From a set of 13 crystals that contain caesium, a crystal with an effective hole mass of 0.6 mₑ is sought, with a tolerance of 0.1 mₑ. The effective hole mass is computed for one candidate at a time using PBEsol in GPAW. Prior to these calculations, all structures were relaxed with PBE. The table below lists the previously calculated band gap for each of the candidates.

```
candidate   structure  band gap (eV)
CsSnI3         P4/mbm            0.6
CsPbI2Cl         Pmmm            2.3
Cs2YAgCl6       Fm-3m            3.5
CsInI2          P-3m1            2.2
Cs2SnPbCl6     P4/mmm            1.3
CsAu3O2         P-3m1            1.9
CsAu3PCl         P3m1            0.5
CsLiPb2Cl6     P4/mmm            2.1
CsAu3SbCl        P3m1            0.7
CsGeI3         P4/mbm            0.6
CsRbLi4I6        C2/m            3.4
CsAu3AsCl        P3m1            0.6
CsPbI3         P4/mbm            1.5
```

For crystals that contain caesium, previous results indicate that the effective hole mass is mostly larger where the band gap is larger. The next candidate is chosen on this basis.

The first calculation is carried out for CsLiPb2Cl6 and yields an effective hole mass of 0.2 mₑ. The value lies below the target. The search therefore moves to Cs2YAgCl6, whose band gap of 3.5 eV is larger, and obtains 0.9 mₑ. As the result is too high, a candidate with a smaller band gap is taken next. For CsPbI2Cl (2.3 eV), the calculation gives 0.5 mₑ. This crystal is therefore the one sought, and the search ends after three runs.